## Tuning the volume per atom of InAgAu2Sn (P3m1) by pressure

Using SevenNet with SevenNet-0, we searched for the pressure that brought the volume per atom of InAgAu2Sn (P3m1) to 21.9 Å³, within a tolerance of 0.1 Å³. Only the settings 0, 2, 4 and 6 GPa were available for the calculations.

The search began at 4 GPa, which gave 21.4 Å³.

It is known that pressure lowers the volume per atom. As the current value was too low, 0 GPa was tried next and yielded 22.5 Å³.

A straight line through the last two runs reached the target at about 2.2 GPa. The nearest available setting, 2 GPa, gave 21.9 Å³.

With this value within the tolerance, the search ended.